Finding the biaxial strain in the (001) plane at which Si3GeO8 (Immm) reaches a target volume per atom

We sought the biaxial strain in the (001) plane at which the volume per atom of Si3GeO8 (Immm) reaches 8.484 Å³, within 0.020 Å³, using PBE calculations in CP2K. Within this study, runs can be made at 0, +0.75, +1.5 and +2.25 % and at no other setting.

The first run, at +2.25 %, gives 8.833 Å³. At this stage the result was too high. It is known that stretching a crystal usually gives it more volume, so +0.75 % was chosen next, giving 8.607 Å³. Linear estimation from the last two results places the target near -0.07 %, so we ran 0 %, which yields 8.495 Å³. No further settings were tried, as this value falls within the tolerance. The search thus required three runs.